Target: a minimum optical phonon frequency of 57.9 cm⁻¹ (tolerance 5.0 cm⁻¹) among 9 crystals of space group Imm2. I run PBE in VASP 6.6.1 on one candidate after another. Table of mean nearest-neighbour distance for the candidates, taken from earlier calculations:

| candidate | mean nearest-neighbour distance (Å) |
|---|---|
| GaIn4As3P2 | 2.58 |
| AlGa2N3 | 1.92 |
| TaNbTeC | 2.45 |
| MgZn2TeS2 | 2.45 |
| Ga4InAs5 | 2.51 |
| Al2InAs2P | 2.45 |
| TiMoP2 | 2.47 |
| AlGa2As3 | 2.48 |
| NaLiC2 | 1.82 |

Among crystals of space group Imm2, a larger mean nearest-neighbour distance has mostly gone with a lower minimum optical phonon frequency in earlier results, so I let the mean nearest-neighbour distance guide my choice. I start with AlGa2N3: 173.4 cm⁻¹. Too high. I switch to a larger mean nearest-neighbour distance, choosing TaNbTeC at 2.45 Å: 60.8 cm⁻¹. That is the one. I stop here.